### Target minimum direct gap for Ga3AsP2 (P3m1): search over the pressure

Sought is the pressure at which Ga3AsP2 (P3m1) has a minimum direct gap of 1.35 eV (within 0.02 eV). Calculations with PBEsol in Quantum ESPRESSO 7.5 are used for this. Only the settings 0, 2, 4, 6 and 8 GPa can be used for the runs.

The search is started at 0 GPa, where 1.17 eV results.

Too low a value was returned by the first run, made at an extreme setting. This left settings on a single side, of which 2 GPa was taken next. It gave 1.34 eV. With this, the target of 1.35 eV is met within the tolerance, and the search is ended.